Using LDA in SIESTA 5.4.2, we look for the biaxial strain in the (001) plane at which the density of BaSrW2O8 (I-4) equals 6.613 g/cm³ to within 0.007 g/cm³. We can run the calculation at 0, +0.75, +1.5 and +2.25 %, and at no other setting.

Our starting point is +2.25 %, which gives 6.566 g/cm³. The result so far is too low, and stretching a crystal usually lowers its density. On that basis the search continues with +0.75 %, which returns 6.661 g/cm³. Drawing a straight line through the last two results, we expect the target at about +1.51 %. The nearest setting we can use is +1.5 %, and it gives 6.614 g/cm³. With this result inside the tolerance, the search is complete. It took three runs in total.